The aim is to find which of 13 films that contain nickel has a surface energy of 2.473 J/m², within 0.050 J/m². The surface energy is calculated for one candidate at a time with PBEsol in GPAW.

Earlier calculations provide the mean nearest-neighbour distance of each candidate, as listed below.

| candidate | crystal structure | film | mean nearest-neighbour distance (Å) |
|---|---|---|---|
| Ba2Ni5Ge4(100) | C2/m | 5.4 Å | 2.458 |
| NiSi2(111) | fluorite | 6.2 Å | 2.309 |
| FeNi(11-20) | WC type | 6.2 Å | 2.413 |
| NiSi(100) | Pnma | 10.3 Å | 2.266 |
| NiPd2RuGe2(100) | P4/nmm | 3.6 Å | 2.448 |
| MnNi2Sb(110) | Heusler | 6.3 Å | 2.520 |
| CoNiSiGe(001) | P2_1/m | 5.8 Å | 2.284 |
| SrNi2As2(101) | I4/mmm | 3.8 Å | 2.405 |
| NiCu(001) | P4/nmm | 14.1 Å | 2.453 |
| NiAuPdSn(11-20) | P3m1 | 4.0 Å | 2.511 |
| YNi2B2C(100) | I4/mmm | 5.3 Å | 1.821 |
| Al2NiCu(110) | P4/mmm | 4.1 Å | 2.467 |
| HfNiSiGe(100) | Pmn2_1 | 5.8 Å | 2.455 |

Earlier results for films that contain nickel show that those with a larger mean nearest-neighbour distance mostly have a lower surface energy. This was used to guide the choice of the next candidate.

Starting with Ba2Ni5Ge4(100), the calculated surface energy is 1.110 J/m². This is too low, so a crystal with a smaller mean nearest-neighbour distance is next: YNi2B2C(100), whose mean nearest-neighbour distance is 1.821 Å. It gives 2.454 J/m². This is within the tolerance, and the search ended after two runs with this crystal.